## Determination of the strain along [100] under uniaxial stress at which WTeS (Cm) attains a prescribed density

At which strain along [100] under uniaxial stress does the density of WTeS (Cm) come to 8.98 g/cm³, within 0.01 g/cm³? Calculations with PBE+D3(BJ), carried out in the unnamed code, are used to answer this. The settings for which runs can be made are limited to -2.4, -1.6, -0.8 and 0 %. Values between or beyond these cannot be calculated.

The first run, at 0 %, gives 8.86 g/cm³.

It is known that stretching a crystal usually lowers its density. As the value so far is too low, the next setting lies on the side this indicates, and the run at −1.6 % gives 8.98 g/cm³. The target is thus met within the tolerance, and the search concludes after two runs.